### Picking a crystal by its electron affinity: a look at films that contain sulfur

Which of 15 films that contain sulfur has an electron affinity of 2.58 eV, within 0.10 eV? To find out, we calculate the electron affinity with PBE+D3(BJ) in CP2K, one candidate at a time. For the geometry, an earlier relaxation with PBE was used.

From previous calculations, the candidates have these values of band gap:

```
candidate,crystal structure,film,band gap (eV)
MgCdS2(11-20),P3m1,6.2 Å,2.558
CsCSN(100),–,"8 Å, S at the surface",4.026
Cs2TeC2SN2(100),–,"8 Å, Te at the surface",3.575
LaCuSO(100),P4/nmm,8.0 Å,1.744
In4CdAs4S(11-20),R3m,4.3 Å,1.565
CuInS2(11-20),P3m1,7.9 Å,0.352
Zn5TeSe2S2(100),I-4m2,4.0 Å,1.792
SrS(110),rock salt,12.9 Å,2.183
Cs2C2SN2O(100),–,"8 Å, O at the surface",4.145
ZnCd2S3(11-20),P3m1,8.1 Å,1.857
CsGaS2(001),C2/c,8.3 Å,2.569
AgGaS2(110),I-42d,6.1 Å,1.914
La4S5O(010),Cm,8.6 Å,2.321
K2Ge2CS(11-20),P3m1,7.0 Å,0.425
LaLuS3(100),P2_1/m,13.7 Å,2.153
```

Earlier results for films that contain sulfur offer a useful guide: those with a larger band gap mostly have a smaller electron affinity.

First up is In4CdAs4S(11-20), and its electron affinity is 3.66 eV. The result is above the target, so we turn to a crystal with a larger band gap, namely MgCdS2(11-20) (2.558 eV), which gives 3.74 eV. The result for MgCdS2(11-20) moved away from the target, against the rule of thumb, so the band gap is not all that counts. The search goes on. Since the result is too high, we turn to a larger band gap and take Cs2TeC2SN2(100) (3.575 eV). It gives 1.49 eV. That is too low, so the next pick has a smaller band gap: CsGaS2(001), at 2.569 eV. It gives 2.64 eV. This is the crystal we were looking for.